### Biaxial strain in the (100) plane required for a target mean nearest-neighbour distance in LaMnSi2 (Cmcm)

Target: a mean nearest-neighbour distance of 2.568 Å for LaMnSi2 (Cmcm), within 0.002 Å. Variable: biaxial strain in the (100) plane. Method: SevenNet-l3i5 in SevenNet 0.13.0. The available settings are limited to 0, +1.2, +2.4 and +3.6 %.

First run, at +3.6 %: 2.609 Å. The last result was too high. Given that stretching a crystal usually moves its atoms apart, +1.2 % is chosen next. It yields 2.584 Å. A straight line through the last two runs reaches the target at about -0.3 %. The nearest available setting, 0 %, gives 2.567 Å. The result lies within tolerance. Total: three runs.

Runs, in order of execution:

| strain (%) | mean nearest-neighbour distance (Å) |
|---|---|
| 3.6 | 2.609 |
| 1.2 | 2.584 |
| 0 | 2.567 |